For InCu2Au (F-43m), the aim is to find the pressure at which the mean nearest-neighbour distance comes to 2.6597 Å, within 0.0040 Å, using PBEsol calculations in VASP 6.6.1. Only the settings 0, 4, 8, 12 and 16 GPa were available for the runs.

At 0 GPa, the first run yields 2.7086 Å. It is known that pressure usually brings the atoms closer together. With the present value too high, the next run therefore uses 8 GPa, which yields 2.6624 Å. With this value inside the tolerance, the search is complete after two runs.